Aim: among 12 crystals of space group Pc, find one with a maximum zone-centre phonon frequency without LO shift of 365.0 cm⁻¹ (tolerance 20.0 cm⁻¹). Each candidate is calculated in turn with PET-OMat-S, using UPET 0.3.1. Previously calculated volume per atom per candidate:

| candidate | volume per atom (Å³) |
|---|---|
| Zn2GeSnN4 | 12.834 |
| ZrTiO4 | 11.219 |
| HfVS4 | 18.247 |
| Li2AlGaTe4 | 30.695 |
| HfTiS4 | 18.733 |
| ZrSnO4 | 12.196 |
| HfWN2O2 | 11.148 |
| HfSnS4 | 20.691 |
| La2ZnAg2Sn | 25.400 |
| ZrWO4 | 11.828 |
| La2ZnCu2Sn | 23.162 |
| Nb4Bi2SbAs | 21.632 |

Within crystals of space group Pc, earlier results suggest that a larger volume per atom mostly means a lower maximum zone-centre phonon frequency without LO shift. Candidates picked with that in mind.

1. First candidate: HfSnS4, maximum zone-centre phonon frequency without LO shift 343.1 cm⁻¹.
2. Too low, so next a crystal with a smaller volume per atom: HfVS4 (volume per atom 18.247 Å³), which gives 365.5 cm⁻¹.

Match found: this is the crystal that was looked for. Search closed.